At which biaxial strain in the (001) plane does the density of K2PtBr4 (P4/mmm) reach 4.36 g/cm³, within 0.01 g/cm³? PBEsol calculations in VASP 6.6.1 are used to find out. The accessible settings are limited to -2, -1, 0, +1 and +2 %.

Starting from 0 % gives 4.24 g/cm³. The search moves to −1 %, because the value is too low and stretching a crystal usually lowers its density. The result there is 4.30 g/cm³.

The last two runs, joined by a straight line, point to about −2.0 %. At −2 %, the nearest setting available, the result is 4.36 g/cm³. With the result this close to 4.36 g/cm³, within the tolerance, no further runs are needed. The search took three runs.